Among 12 crystals of space group P1, which has a band gap of 1.906 eV? We accept a deviation of 0.100 eV. The band gap comes from PBE calculations in VASP 6.6.1, one candidate at a time.

The table gives the known mean atomic mass of each candidate.

```
candidate       mean atomic mass (u)
Sc2Al3CuO8                     25.89
Mg4ZrSi2SnN8                   29.71
WO3                            57.96
Mg2Zn2Si4P5N3                  30.54
La12Mg2InPb                   127.35
Sc2AlIn3N6                     45.45
Ga2In2SbN3                     66.61
Sr4Hf4Pb4BiAs                 155.51
Si8GeSnC10                     26.81
Sn4S3O5                        54.25
Li2In2SiGe3O12                 34.07
ZrHf2SnSe8                     99.89
```

In crystals of space group P1, a higher mean atomic mass tends to come with a smaller band gap. Earlier results show this, and it steers the next pick.

We start with Sr4Hf4Pb4BiAs, which gives 0.000 eV.

The value is too low. Next comes Ga2In2SbN3, whose mean atomic mass is lower, at 66.61 u. It gives 0.000 eV.

The result falls short of the target, so a lower mean atomic mass is needed. Sc2Al3CuO8 has 25.89 u and gives 1.897 eV.

So this crystal is the one. The search took three runs.